Band gap of YScInN3 (P3m1) and the shear strain between [11-20] and [1-100] required for a given value

The task is to find the shear strain between [11-20] and [1-100] at which YScInN3 (P3m1) has a band gap of 1.085 eV, to within 0.008 eV. The answer is sought through PBE calculations in VASP. The settings open to calculation are restricted to 0, +1.5, +3 and +4.5 %.

At +1.5 %, the starting point, the result is 1.139 eV. This is too high, and a single run cannot show which way to move, so a second run is made at +4.5 %. It gives 1.032 eV.

A linear estimate from the last two results places the target near +3.0 %. The closest setting that can be used is +3 %, which yields 1.086 eV. That result lies within the tolerance, and the search is complete.